## Lattice parameter a of NiPdSiGe (Pm) as a function of pressure

This section determines the pressure at which the lattice parameter a of NiPdSiGe (Pm) reaches 5.42 Å, within 0.01 Å, using r2SCAN calculations in VASP. Runs can be carried out at 0, 3, 6 and 9 GPa, and at no other setting.

The search begins at 0 GPa, where the result is 5.47 Å. Physical reasoning fixes the next step. The present value is too high, and pressure usually shortens the lattice parameters, so the search continues with 6 GPa, giving 5.42 Å. The target of 5.42 Å is thereby met within the tolerance, and the search ends after two runs.